## Looking through crystals that contain chlorine for a given band gap

Of 17 crystals that contain chlorine, I want the one whose band gap is 1.614 eV, within 0.200 eV. Calculations with HSE06@PBE in GPAW are done for one candidate at a time. The crystal structures had been relaxed with PBE+D3(BJ) before these calculations. The candidates and their known mean atomic masses are:

| candidate | structure | mean atomic mass (u) |
|---|---|---|
| Ag4I3Cl | P3m1 | 106 |
| ZnCdBrCl3 | P3m1 | 61 |
| LuYCl6 | C2 | 60 |
| MgHgBr2Cl2 | Cm | 76 |
| Cd2BrCl3 | P3m1 | 69 |
| As2SeSCl2 | P2_1/m | 55 |
| LiICl2 | R-3m | 51 |
| BaCl2 | P-62m | 69 |
| ZrBr2Cl2 | P-1 | 64 |
| ZnCl2 | I-42d | 45 |
| Bi4SeS3Cl4 | Pm | 96 |
| YTaBr7Cl | P1 | 86 |
| BeBrCl | Ima2 | 41 |
| YTaBr5Cl3 | P1 | 78 |
| CdCl2 | fluorite | 61 |
| GePbCl6 | P312 | 62 |
| Re3Se4Cl | P-1 | 114 |

For crystals that contain chlorine, earlier results suggest that a higher mean atomic mass mostly goes with a smaller band gap, and the choice of candidates follows this.

1. LuYCl6 is calculated first and gives 6.223 eV.
2. Above target. The next choice is Re3Se4Cl, with a higher mean atomic mass of 114 u, giving 1.645 eV.

This is the crystal that was looked for, so the search ends here.